The aim is to find, among 14 crystals that contain zinc, one with a band gap of 0.60 eV within 0.09 eV. Candidates are calculated one at a time with PBEsol in GPAW 26.7.0. For each candidate, previous calculations provide the formation energy, as shown below.

| candidate | structure | formation energy (eV/atom) |
|---|---|---|
| ZnCu2GeTeSe3 | P1 | -0.285 |
| Mg3ZnSe2S2 | Fmm2 | -1.159 |
| Na4Li2ZnGa2 | Cm | -0.007 |
| ZnCd2Te3 | P3m1 | -0.371 |
| SrZnTeO | Cmcm | -1.372 |
| Zn2CdS3 | Cmc2_1 | -0.763 |
| ZnGa2Te2Se2 | C2 | -0.463 |
| Zn3Al2Si3N8 | Pm | -0.903 |
| Mg3Zn2O5 | Immm | -2.213 |
| Zn3CdTe2Se2 | Cmm2 | -0.490 |
| Na2Zn3GeAs4 | C222 | -0.186 |
| ZnPbS2 | I4/mcm | -0.539 |
| ZnAlGa | R-3m | 0.039 |
| Mg2ZnCdSe4 | Cm | -0.906 |

Within crystals that contain zinc, earlier data show that crystals with a higher formation energy mostly have a smaller band gap. This is used to direct the search. The search begins with Zn2CdS3. Its band gap is calculated as 1.70 eV. The value lies above the target. The next candidate has a higher formation energy: Na4Li2ZnGa2, at -0.007 eV/atom, which gives 0.00 eV. A straight line through the last two results puts the target at a formation energy of about -0.274 eV/atom. Of the candidates left, ZnCu2GeTeSe3 comes nearest (-0.285 eV/atom), and it gives 0.00 eV. As the value is below the target, Zn3CdTe2Se2 is tried next, having a lower formation energy (-0.490 eV/atom). It yields 0.73 eV. A linear estimate places the target at a formation energy of about -0.453 eV/atom. Among the remaining candidates, ZnGa2Te2Se2 is nearest with -0.463 eV/atom, and its result is 0.82 eV. The result for ZnGa2Te2Se2 does not follow the rule of thumb and lies further from the target. Factors other than the formation energy must matter, so the search is continued. As the value is above the target, ZnCd2Te3 is tried next, having a higher formation energy (-0.371 eV/atom). It yields 0.69 eV. This crystal is the one sought, and the search ends here.